**Finding the biaxial strain in the (001) plane that gives TaFeSb (half-Heusler) its desired maximum zone-centre phonon frequency without LO shift**

Calculations with PBEsol, performed in VASP, are used to locate the biaxial strain in the (001) plane at which TaFeSb (half-Heusler) has a maximum zone-centre phonon frequency without LO shift of 285 cm⁻¹, within 1 cm⁻¹. Within this study, a crystal can be computed at -1, -0.5, 0, +0.5 and +1 % only.

An initial run is made at 0 %, and it gives 278 cm⁻¹. Too low, then, though one run cannot tell which way to adjust. A second run at +1 % produces 272 cm⁻¹.

The two latest results, joined by a straight line, suggest about −1.17 %. At −1 %, the closest available value, the calculation gives 285 cm⁻¹. With this result inside the tolerance, the search is complete after three runs.